The question is which pressure brings the mean nearest-neighbour distance of RbI (rock salt) to 3.50 Å, within 0.01 Å. Calculations with PBEsol in VASP 6.6.1 answer it. The available settings are 0, 1, 2 and 4 GPa. No others can be run.

The search starts at 0 GPa. The result is 3.65 Å. The value so far is too high. It is known that pressure usually brings the atoms closer together. This points to 1 GPa. The run there gave 3.56 Å. A straight line through the last two runs reaches the target near 1.7 GPa. The nearest available setting is 2 GPa. It gives 3.50 Å. This meets the target of 3.50 Å within the tolerance. The search stops after three runs.